Among 15 crystals that contain aluminium, we searched for one with a band gap of 2.88 eV to within 0.10 eV. Each candidate was calculated in turn with DSH as implemented in VASP. The crystal structures had been relaxed beforehand with a different method, r2SCAN.

The table below gives the known mean atomic mass for each candidate.

| candidate | structure | mean atomic mass (u) |
|---|---|---|
| AlAgO2 | R-3m | 42 |
| ScAl3N4 | P3m1 | 23 |
| AlCuSO | P2/m | 35 |
| AlAgSe2 | I-42d | 73 |
| AlAgO2 | P6_3/mmc | 42 |
| Al3InN4 | P3m1 | 31 |
| BaZrAl2O6 | P4/mmm | 38 |
| LiAlO2 | R-3m | 16 |
| AlAgSe2 | P6_3/mmc | 73 |
| Al2Cu2SO3 | Pm | 33 |
| AlCuO2 | R-3m | 31 |
| Al2Ag2TeSe3 | C2 | 79 |
| GaAl3N4 | P3m1 | 26 |
| Ba2NbAlO6 | Fm-3m | 49 |
| Zn2AlAgTe4 | I-42m | 97 |

In earlier results for crystals that contain aluminium, crystals whose mean atomic mass is higher mostly have a smaller band gap. We rely on this trend when selecting candidates.

Al2Ag2TeSe3 was calculated first and gave a band gap of 2.64 eV. With the result below the target, we turned to AlAgSe2 (I-42d), whose mean atomic mass of 73 u is lower. It yielded 2.88 eV. It is therefore the crystal that was looked for. The search required two runs.